At which pressure does the Debye temperature of TiAl3 (I4/mmm) reach 702.0 K, within 2.0 K? Calculations with PBEsol in VASP 6.6.1 answer this. The available settings are 0, 1.5, 3 and 6 GPa. No others can be used.

A first run at 0 GPa gives 680.0 K. The search started from an extreme setting. That run gave a value that was too low. All remaining settings therefore lie on one side. The next choice was 1.5 GPa, which gave 690.6 K.

The last two runs define a straight line. It meets the target near 3.1 GPa. The nearest setting we can use is 3 GPa, which gives 700.8 K. This meets the target of 702.0 K within the tolerance. The search ends after three runs.